**Finding the pressure that gives NiSbS3 (C2/m) the wanted lattice parameter b**

The question for NiSbS3 (C2/m) is at which pressure its lattice parameter b reaches 10.4403 Å, within 0.0080 Å. I am answering it with r2SCAN+rVV10 calculations in the unnamed plane-wave code. I have set up calculations at 0, 1.5, 3 and 4.5 GPa only. Settings between these values are not possible.

At 0 GPa I get 10.4988 Å. The value so far was too high. Since pressure usually shortens the lattice parameters, I moved to 1.5 GPa, on the side this points to, and obtained 10.4455 Å. This meets the target within the tolerance, so I concluded the search after two runs.